In this section I try to find which of 14 films with (001) faces has an ionisation energy of 4.713 eV to within 0.200 eV, calculating the ionisation energy of one candidate after another with HSE06@PBE in GPAW. Before these calculations, the structures of the crystals had been relaxed with a different method, PBE. The following table summarises the band gap of each candidate as known from earlier calculations.

```
candidate	crystal structure	film	band gap (eV)
Ge(001)	P4_32_12	8.9 Å, H-capped	1.80
KBr(001)	rock salt	13.4 Å	5.19
SnO2(001)	rutile	6.5 Å	2.21
SnSiO4(001)	P2_1	9.4 Å	4.28
PbSeO3(001)	P2_1/m	6.4 Å	4.96
MgF2(001)	rutile	4.6 Å	7.76
Si(001)	Cmcm	19.1 Å, H-capped	1.10
SrMoO4(001)	I4_1/a	6.1 Å	5.66
YN(001)	rock salt	7.4 Å	1.48
PtSiS(001)	P2_13	5.8 Å	1.49
Na3AsS4(001)	P-42_1c	18.0 Å	2.72
AgBr(001)	rock salt	8.8 Å	2.21
NaF(001)	rock salt	9.4 Å	7.66
WPbO4(001)	I4_1/a	9.2 Å	4.69
```

For films with (001) faces, earlier results indicate that a larger band gap usually goes together with a higher ionisation energy. This helped in deciding which candidate to try. The search begins with AgBr(001), for which the calculation gives 6.454 eV. The value is above the target, so the search moves to a candidate with a smaller band gap. This is Si(001), whose band gap is 1.10 eV, and it gives 4.728 eV. This is close enough to the target of 4.713 eV, so this crystal is the one that was sought, found after two runs.